Among 14 films that contain yttrium, we seek one whose ionisation energy is 6.4 eV, within 0.1 eV. Calculations with PBEsol in VASP check the candidates one at a time.

Past calculations have worked out the band gap for each of these crystals. The table below collects them.

```
candidate             crystal structure                   film  band gap (eV)
Y2Sc3N5(110)                     I4/mmm                  4.7 Å          0.366
La3YO6(11-20)                      P3m1                  7.7 Å          2.880
YAuO2(10-10)                   P6_3/mmc                  6.1 Å          2.769
YAlN2(11-20)                       R-3m                  8.0 Å          0.803
YScO3(11-20)                        R3c                 11.1 Å          3.704
YH2Cl(11-20)                     P6/mmm                  3.8 Å          2.570
Y4InN5(010)                        Immm                  4.8 Å          1.110
Y2ScInN4(11-20)                    R-3m                  5.0 Å          0.296
YSc2AlN4(010)                        Cm                  6.3 Å          1.606
La2LuYO6(11-20)                    P3m1                  7.5 Å          2.870
LiYS2(11-20)                       R-3m                  7.7 Å          2.130
YSc2InN4(100)                     I-4m2                 11.6 Å          0.976
Y6Sc3Al3S4O14(11-20)                  –  8 Å, S at the surface          3.099
Y2O3(0001)                        P-3m1                 17.3 Å          4.239
```

Among films that contain yttrium, a larger band gap mostly goes with a higher ionisation energy, according to earlier results. The search uses this to pick the next candidate.

First up is La3YO6(11-20), with an ionisation energy of 4.1 eV. Too low. Y2O3(0001) has a larger band gap, namely 4.239 eV, so it comes next. It gives 6.4 eV. This crystal is the one that was sought, and the search stops.